Finding the strain along [001] under uniaxial stress that gives SrTi2PbO6 (I4mm) a chosen volume per atom

Calculations with PBEsol, run in VASP 6.6.1, can tell us at which strain along [001] under uniaxial stress the volume per atom of SrTi2PbO6 (I4mm) comes to 11.940 Å³, within a tolerance of 0.007 Å³. It helps to keep in mind that the calculations cover just -2.25, -1.5, -0.75 and 0 %, and nothing beyond these settings.

The search opens at 0 %, with a result of 12.091 Å³.

It is known that stretching a crystal usually gives it more volume. Because the result obtained so far is too high, the next run uses −1.5 %, and it yields 11.991 Å³.

Following a straight line through the latest two runs leads to roughly −2.27 %. At −2.25 %, the closest setting, the value is 11.941 Å³.

The value now falls within the accepted range around the target, so the search is complete after three runs.